In this protocol the formation energy of 15 crystals of space group C2/m is calculated one crystal after the other with r2SCAN in VASP 6.6.1 until one of them reaches −1.90 eV/atom within 0.07 eV/atom. The following table lists the mean nearest-neighbour distance of each candidate, as known from earlier calculations.

```
candidate      mean nearest-neighbour distance (Å)
Ta3AlC4                                      2.183
Ta2VC3                                       2.169
TiSn3Te2Se2S4                                2.599
CaZrAl8                                      2.727
FeSe4                                        2.354
Mg2Bi2O7                                     2.014
ZrHf2Ti2N5                                   2.180
Si3CO8                                       1.654
RbAuCl3                                      2.517
Ba3Ge7Pb2                                    2.932
Ti3Mo4                                       2.669
Hf3Ti2MoN6                                   2.161
Cs8TeSeS2                                    3.578
V3IrO8                                       1.910
Sc4AlInN6                                    2.172
```

Among crystals of space group C2/m, a larger mean nearest-neighbour distance has in earlier results mostly gone together with a higher formation energy. The search uses this to decide which candidate to try.

The search starts with TiSn3Te2Se2S4, whose formation energy is calculated to be −0.57 eV/atom. Because the last result is too high, we move to Si3CO8, whose mean nearest-neighbour distance of 1.654 Å is smaller. The calculation yields −1.95 eV/atom. With this value inside the tolerance, the crystal sought has been found, and the search ends after two runs.